The task is to set the strain along [0001] under uniaxial stress so that the mean nearest-neighbour distance of Li3NbFe3O8 (R-3m) is 2.0534 Å, give or take 0.0006 Å. We use PBE calculations in VASP. The runs are limited to -1.5, -0.75, 0, +0.75 and +1.5 %.

At 0 %, the first run gives 2.0565 Å.

The value so far is too high. We know that stretching a crystal usually moves its atoms apart. So the next run used −0.75 %. It gave 2.0537 Å.

This is within the tolerance, and the search is finished.